Which of 12 crystals that contain carbon has a Young's modulus of 164 GPa, within 9 GPa? We calculate the Young's modulus with PET-MAD-S 1.6 in UPET 0.3.1, one candidate at a time. Here is the volume per atom of each candidate, as found in earlier calculations.

| candidate | volume per atom (Å³) |
|---|---|
| GeSnC14 (Imm2) | 7.697 |
| Ge3C (P3m1) | 17.038 |
| GeSn4C3 (Amm2) | 18.905 |
| Hf4Ta3C7 (C2/m) | 11.811 |
| InC (rock salt) | 13.704 |
| Ge5PbC6 (P3m1) | 12.936 |
| TiTa3C2 (C2/m) | 13.636 |
| Si3CN4 (Pm) | 10.584 |
| Al2W4CN (P-3m1) | 12.814 |
| VSbC2 (P6_3mc) | 13.905 |
| Zr6Hf2C3N5 (C2) | 12.366 |
| Ta4WMoC2N4 (Cm) | 11.369 |

Earlier results give us a rule of thumb for crystals that contain carbon. When the volume per atom is larger, the Young's modulus is mostly lower. This guides which candidate we try. First candidate: Si3CN4. Its Young's modulus is 252 GPa. The result is too high. We move to a larger volume per atom and take Al2W4CN (12.814 Å³). It gives 279 GPa. Al2W4CN moved us away from the target. The volume per atom alone does not decide the result. The search continues. We are above the target. So we look for a larger volume per atom. Ge3C, at 17.038 Å³, gives 147 GPa. That is too low. So next we pick a crystal with a smaller volume per atom: VSbC2, at 13.905 Å³. It gives 152 GPa. The result is too low. We move to a smaller volume per atom and take InC (13.704 Å³). It gives 159 GPa. It meets the target within the tolerance. We have found our crystal.